# Adjusting the pressure to set the lattice parameter c of NiPt3Si3Ge (Pm)

The target is a lattice parameter c of 5.89 Å for NiPt3Si3Ge (Pm), with a tolerance of 0.02 Å. We vary the pressure and calculate each setting with PBE in CP2K 2026.2. For this question the available settings are 0, 4, 8 and 16 GPa. Intermediate values cannot be run.

A first run at 0 GPa yields 6.04 Å.

The result so far is too high, and pressure usually shortens the lattice parameters. On that basis the search continues with 8 GPa, which returns 5.94 Å.

We moved in the right direction, but not far enough. The next run is at 16 GPa, further on, and gives 5.86 Å.

This search finds no suitable setting. The results for 8 GPa and 16 GPa lie on opposite sides of 5.89 Å, and neither is within the tolerance. The nearer is 16 GPa, at 5.86 Å. If the result changes linearly between them, the target corresponds to about 13.0 GPa.